## Matching a target ionisation energy within a set of single layers

To find a crystal with an ionisation energy of 6.999 eV (tolerance 0.090 eV) among 9 single layers, we calculated candidates individually with HSE06+D3 in VASP.

The band gap of each candidate, known from earlier calculations, is listed in the following table.

| candidate | band gap (eV) |
|---|---|
| SbS2 | 2.14 |
| InS | 2.63 |
| V2Pd3S8 | 2.78 |
| Sb2Te2Se | 1.02 |
| HfW2O8 | 5.38 |
| AsSe2 | 2.63 |
| SiS2 | 2.31 |
| BiSe2 | 1.85 |
| SbSe2 | 1.69 |

For single layers, earlier results indicate that the ionisation energy is mostly higher where the band gap is larger. This served as a guide in the search.

We began with V2Pd3S8, whose ionisation energy comes out as 7.573 eV. Next, SiS2 was chosen for its smaller band gap of 2.31 eV, since the previous value was too high. It yields 7.027 eV. This crystal is therefore the one sought, and the search ended after two runs.